### Tuning the band gap of Ga4Sb3P (P-43m) by strain along [111] under uniaxial stress

The aim is to find the strain along [111] under uniaxial stress at which Ga4Sb3P (P-43m) has a band gap of 0.29 eV, within 0.02 eV. Method: LAK in VASP 6.6.1. Runs are possible only at the following settings: -4.5, -3, -1.5 and 0 %.

First run: 0 %, result 0.36 eV.

Starting at the extreme setting left a value that is too high. Every remaining setting lies on one side. The next run uses -3 % and gives 0.16 eV.

A linear estimate from the last two runs puts the target near -1.1 %. The closest setting, -1.5 %, gives 0.28 eV.

That result is close enough to 0.29 eV. The search stops after three runs.

The table below lists all runs in the order they were made.

| strain (%) | band gap (eV) |
|---|---|
| 0 | 0.36 |
| -3 | 0.16 |
| -1.5 | 0.28 |